Finding a crystal with a given elastic constant C12 among crystals that contain aluminium

Which crystal has an elastic constant C12 of 69.7 GPa, within 5.0 GPa? There are 13 crystals that contain aluminium to choose from. We calculate the elastic constant C12 for one at a time, with MACE-MPA-0 in MACE.

Each candidate's volume per atom is known from earlier calculations and is shown in the table.

| candidate | structure | volume per atom (Å³) |
|---|---|---|
| YbLaAl2O6 | P-3m1 | 12.884 |
| Al2Cu3Ru3 | R-3m | 13.559 |
| AlGa2As2N | P3m1 | 18.778 |
| HfMn4Al8 | I4/mmm | 14.384 |
| MnAl5Co2Ni2 | P4/mmm | 12.050 |
| AlIn | CsCl type | 21.894 |
| AlAs | rock salt | 18.354 |
| Al3SbP2 | P3m1 | 23.231 |
| AlCu2Ag | P4mm | 14.032 |
| Al2SeO2 | I4/mmm | 12.452 |
| Al3Co | P-3m1 | 14.046 |
| Ca2TaAlO6 | P4/mmm | 11.911 |
| AlCoNiCu | P4mm | 11.803 |

Earlier results for crystals that contain aluminium show that those with a larger volume per atom mostly have a lower elastic constant C12. We use this to choose the next candidate.

The search begins with AlAs, which gives 46.6 GPa.

The result lies below the target. So we turn to HfMn4Al8, which has a smaller volume per atom of 14.384 Å³. Its value is 44.2 GPa.

The value for HfMn4Al8 went away from the target. The volume per atom is clearly not the only factor. The search continues. We are too low. A crystal with a smaller volume per atom should help. MnAl5Co2Ni2 has 12.050 Å³ and gives 114.4 GPa.

Fit a straight line to the last two results. The target then lies at a volume per atom of roughly 13.536 Å³. So we take Al2Cu3Ru3, whose volume per atom is 13.559 Å³. It gives 171.8 GPa.

For Al2Cu3Ru3 the value moved the wrong way. The rule of thumb fails here. The volume per atom alone does not decide the result. We continue. We are too high. A crystal with a larger volume per atom should help. Al3Co has 14.046 Å³ and gives 73.2 GPa.

So this is the crystal we wanted. The search took five runs.